# Search for a target band gap among crystals of space group Pmma

Calculations with PBE in ABINIT 10.8.3 were used to find which of 10 crystals of space group Pmma has a band gap of 3.4 eV, within 0.1 eV. We calculated one candidate at a time. The candidates and their known mean atomic mass are listed below.

| candidate | mean atomic mass (u) |
|---|---|
| SiGeO4 | 27.45 |
| LuScAl2O6 | 36.99 |
| Pt2SiGe | 122.72 |
| TiSiO4 | 23.32 |
| SiGe | 50.36 |
| TiPt | 121.47 |
| SnSiO4 | 35.13 |
| ZnCdGeO4 | 44.92 |
| VWO4 | 49.80 |
| Ti2AlBi | 82.92 |

For crystals of space group Pmma, earlier results indicate that the band gap is mostly smaller where the mean atomic mass is higher. The choice of candidates follows this trend.

1. We started with Pt2SiGe, which gave 0.0 eV.
2. To raise the result, the next candidate needed a lower mean atomic mass. VWO4, with 49.80 u, gave 0.0 eV.
3. The last result fell short of the target. We therefore moved to a lower mean atomic mass and calculated TiSiO4 (23.32 u), obtaining 3.4 eV.

It is therefore the crystal that was looked for. The search required three runs.